Screening crystals that contain chromium by net spin moment per atom

Calculations with PBE in VASP are used to find which of 12 crystals that contain chromium reaches a net spin moment per atom of 0.405 μB, within 0.030 μB. We go through the candidates one by one.

The mean nearest-neighbour distance of each candidate has been calculated before. These results are collected below.

```
candidate,structure,mean nearest-neighbour distance (Å)
Cr3FeSi4,R3,2.306
NbCrO4,Cmcm,1.874
La2CrAlO6,R-3,2.032
CrH2,I4/mmm,1.794
CrAl3,Cu3Au type,2.757
CrIrO4,Cmmm,1.932
Cr3SiO8,Pmmm,1.863
Cr2GaCo,Heusler,2.551
CrMoB4,Immm,1.940
SrNbCrGeO6,F-43m,2.125
Hf3CrN4,Pm-3m,2.240
NbCrP,Pnma,2.417
```

Earlier results for crystals that contain chromium show that those with a larger mean nearest-neighbour distance mostly have a larger net spin moment per atom. We use this to guide the choice. The search opens with CrMoB4, whose net spin moment per atom turns out to be 0.273 μB. We are below the target, so the next crystal should have a larger mean nearest-neighbour distance. La2CrAlO6 fits, with 2.032 Å, and gives 0.300 μB. From the last two points, a straight line gives a mean nearest-neighbour distance of about 2.390 Å for the target. We pick NbCrP, whose mean nearest-neighbour distance of 2.417 Å is nearest, and obtain 0.473 μB. A linear estimate from the last two results points to a mean nearest-neighbour distance of about 2.266 Å. Among the remaining crystals, Hf3CrN4 is closest at 2.240 Å, and it yields 0.422 μB. That value is near enough to the target, and we stop here with this crystal.